**Exercise: the biaxial strain in the (010) plane that gives SiGeSn2O8 (Cmm2) a chosen band gap**

Find the biaxial strain in the (010) plane at which SiGeSn2O8 (Cmm2) has a band gap of 1.423 eV, within 0.050 eV. The runs use PBE in VASP. The search is restricted to -1.5, 0, +1.5 and +3 %, since no other settings can be run.

Start at 0 %: the result is 1.147 eV. This is too low, and one run cannot show which way to go, so a second run is made at +1.5 %. It gives 0.844 eV. By a straight line through the last two runs, the target lies at about -1.4 %. Running -1.5 %, the closest available, yields 1.449 eV. This is within the tolerance, and the search stops here, after three runs.

The complete sequence of runs is given in the table that follows.

| strain (%) | band gap (eV) |
|---|---|
| 0 | 1.147 |
| 1.5 | 0.844 |
| -1.5 | 1.449 |